Matching a target mean nearest-neighbour distance within a set of crystals that contain sulfur

Search among 10 crystals that contain sulfur for a mean nearest-neighbour distance of 2.17 Å, within 0.01 Å. Method: optB88-vdW in CP2K, one candidate per run.

The mean atomic mass of each candidate is already known:

```
candidate         mean atomic mass (u)
PdGeS3 (C2/m)                       55
MoSnS4 (Cm)                         57
SeS2 (C2)                           48
Zn4TeS3 (P-43m)                     61
HfPtSe2S2 (Pm)                      99
TaSeS (P6_3mc)                      97
MoTeS (R3m)                         85
WMoS4 (P-6m2)                       68
TaMoTe3S (P3m1)                    115
GeSnSe2S2 (P3m1)                    69
```

Guide for the choice: in earlier results on crystals that contain sulfur, those with a higher mean atomic mass mostly had a larger mean nearest-neighbour distance. The first candidate is Zn4TeS3, with a mean nearest-neighbour distance of 2.42 Å. Above target. SeS2, whose mean atomic mass is lower at 48 u, gives 2.17 Å. This meets the target. Result: SeS2, 2.17 Å, after two runs.